Which thickness of a film with (001) faces brings TiSi2 (Cmcm) to the wanted density of states near the Fermi level

You wanted to know at which thickness of a film with (001) faces TiSi2 (Cmcm) has a density of states near the Fermi level of 0.352 states/eV per atom, to within 0.010 states/eV per atom. I ran PBE in Quantum ESPRESSO at several settings to find out. All structures had been relaxed beforehand with PBEsol. Runs are possible at 5.3, 7.1, 8.9 and 10.7 Å and at no setting in between.

First I tried 7.1 Å and got 0.456 states/eV per atom. Since the value was too high and a single run gives no direction, I tried 10.7 Å next and got 0.318 states/eV per atom. With the target between the values at 7.1 Å and 10.7 Å, the next setting was 8.9 Å, which gave 0.346 states/eV per atom. That was close enough, so the search ended after three runs.